For Si2GeC (Cm), the biaxial strain in the (010) plane is sought that gives a density of 3.888 g/cm³, with a tolerance of 0.008 g/cm³. All runs use PBEsol in GPAW. No setting other than -2, -1, 0, +1 and +2 % can be used in the runs.

The first run is made at −1 % and gives 3.924 g/cm³.
The current result is too high. It is known that stretching a crystal usually lowers its density, so the search moves to +1 %, where the value is 3.848 g/cm³.
Estimate (straight line through the last two runs): about −0.1 %. Next run at 0 %, nearest available. Result: 3.885 g/cm³.
The value is within the tolerance, which ends the search after three runs.

Each of the runs described is set out in the table that follows, in the order performed.

\begin{tabular}{lr}
\hline
strain (\%) & density (g/cm³) \\
\hline
-1 & 3.924 \\
1 & 3.848 \\
0 & 3.885 \\
\hline
\end{tabular}